### Setting the density of NbWTe2S2 (P3m1) through the choice of share of S replaced by Se

We look for the share of S replaced by Se that brings the density of NbWTe2S2 (P3m1) to 7.101 g/cm³, to within 0.030 g/cm³, with rVV10 calculations run in the unnamed code. No setting other than 0, 25, 50, 75 and 100 % can be run.

A first calculation at 100 % yields 7.704 g/cm³. Since the first run, at an extreme setting, came out too high, the search can only move in one direction. 75 % is next and yields 7.571 g/cm³. The target is still not reached after a step in the right direction, so the next run is at 50 %: 7.427 g/cm³.

The value moved toward the target without reaching it. Going further, to 25 %, gives 7.260 g/cm³. The linear estimate from the last two runs is about 1 %, so the next run is at 0 %, the closest available setting: 7.084 g/cm³. That meets the target 7.101 g/cm³ within the tolerance. Search complete after five runs.